The task is to find the strain along [001] under uniaxial stress at which MoP2 (C2/m) has a volume per atom of 14.10 Å³. A deviation of 0.01 Å³ is allowed. Each run is a calculation with LDA, done in CP2K. A calculation is possible at -2.4, -1.2, 0, +1.2 and +2.4 %, but at no other setting.

The first setting is +2.4 %. The value there is 14.33 Å³. We have a value that is too high. It is known that stretching a crystal usually gives it more volume. This points to 0 % as the next setting. That run gives 14.17 Å³.

A linear estimate from the last two runs gives about -1.1 %. The nearest available setting is -1.2 %. There we get 14.10 Å³. The result lies within the tolerance. We are done after three runs.